Debye temperature among crystals of space group I-4

We look for a crystal with a Debye temperature of 232.67 K, allowing 30.00 K. There are 10 candidates, all crystals of space group I-4. The calculations use PET-MAD-S 1.6 in UPET 0.3.1, one candidate at a time. We already have the mean nearest-neighbour distance of each candidate from earlier calculations. They are listed below.

| candidate | mean nearest-neighbour distance (Å) |
|---|---|
| Si4SnC5 | 1.9177 |
| Si4GeC5 | 1.8957 |
| Al2HgS4 | 2.3051 |
| GaIn4As5 | 2.5517 |
| Si4PbC5 | 1.9258 |
| NaLiGa2Te4 | 2.7037 |
| AlInAg2Te4 | 2.6981 |
| HfTiV4H8 | 1.8151 |
| LiAlGeO4 | 1.7956 |
| LiAl2AgTe4 | 2.6658 |

Among crystals of space group I-4, earlier results link mean nearest-neighbour distance and Debye temperature. A larger mean nearest-neighbour distance mostly means a lower Debye temperature. We pick candidates on that basis. The calculation for HfTiV4H8 comes first. It gives a Debye temperature of 457.36 K. Above the target. The next candidate, Si4PbC5, has a larger mean nearest-neighbour distance of 1.9258 Å. It gives 757.20 K. The rule of thumb did not hold for Si4PbC5. Its result moved away from the target. The mean nearest-neighbour distance is not all that counts. The search goes on. Since the result is above the target, we look for a larger mean nearest-neighbour distance. GaIn4As5, at 2.5517 Å, gives 248.56 K. The result meets 232.67 K. This is the crystal we sought, found after three runs.